Selection of crystals of space group Imm2 that contain sulfur by minimum optical phonon frequency

Among 8 crystals of space group Imm2 that contain sulfur, one with a minimum optical phonon frequency of 92.3 cm⁻¹, within 3.0 cm⁻¹, was sought. Each candidate was calculated in turn with PBEsol in GPAW. The bulk modulus of each candidate was known from earlier calculations and is listed below.

| candidate | bulk modulus (GPa) |
|---|---|
| Zn2HgSeS2 | 67.93 |
| CsTlP2S6 | 10.29 |
| MnCd2S3 | 64.00 |
| Mg3TeSeS | 46.31 |
| Cd2HgTe2S | 47.09 |
| Cd5TeSe2S2 | 51.16 |
| Zn2BeS3 | 84.44 |
| TaNbCS | 250.93 |

For crystals of space group Imm2 that contain sulfur, earlier results indicated that the minimum optical phonon frequency is mostly higher where the bulk modulus is higher. This was used to pick candidates.

1. Mg3TeSeS was taken as the first candidate. Its minimum optical phonon frequency was 54.0 cm⁻¹.
2. The result was below the target, and the next candidate was chosen with a higher bulk modulus. This was Zn2BeS3 (84.44 GPa), which gave 91.2 cm⁻¹.

This crystal satisfied the target within the tolerance, and no further candidates were checked.